**A target mean nearest-neighbour distance among crystals that contain niobium**

Goal: among 13 crystals that contain niobium, find one whose mean nearest-neighbour distance is 1.95 Å within 0.02 Å. Method: LDA calculations in VASP, one candidate after another. The mean atomic mass is known for all candidates and is given below.

| candidate | mean atomic mass (u) |
|---|---|
| NbSi (Cmmm) | 60.5 |
| NbWSi2Ge2 (Amm2) | 79.7 |
| Sr2ScNbO6 (Amm2) | 40.9 |
| Ti5Nb3 (Pm) | 64.8 |
| LiNbO3 (C2/m) | 29.6 |
| SrLiZrNbO6 (F-43m) | 37.5 |
| SrNbSeO2 (P4/mmm) | 58.3 |
| Nb2CrCN2 (P-3m1) | 46.3 |
| NbN (P6_3/mmc) | 53.5 |
| NbV (CsCl type) | 71.9 |
| Zr2NbN3 (P-3m1) | 52.9 |
| TaNbAlMo3 (Cmm2) | 98.1 |
| TiNbAl6 (C2/m) | 37.8 |

For crystals that contain niobium, earlier results give a useful rule: when the mean atomic mass is higher, the mean nearest-neighbour distance is mostly larger too. The choice below follows this rule. First, Sr2ScNbO6 is calculated. The result is a mean nearest-neighbour distance of 2.08 Å. To lower the result, we choose a lower mean atomic mass. The candidate LiNbO3 (29.6 u) gives 1.96 Å. This crystal meets the target of 1.95 Å within the tolerance. The search ends here, after two runs.